For Si2GeO6 (C222), the pressure is varied until the volume per atom is 14.279 Å³ within 0.060 Å³. All runs use rigid-ion Morse in LAMMPS 22 Jul 2025. Runs are possible only at the following settings: 0, 3, 6, 9 and 12 GPa.

The first run, at 0 GPa, gives 14.889 Å³. The current value is too high. It is known that pressure lowers the volume per atom. The next setting is therefore 3 GPa, giving 14.556 Å³. By a straight line through the last two runs, the target lies near 5.5 GPa. At 6 GPa, the nearest available setting, the result is 14.252 Å³. This meets the target within the tolerance. The search ends after three runs.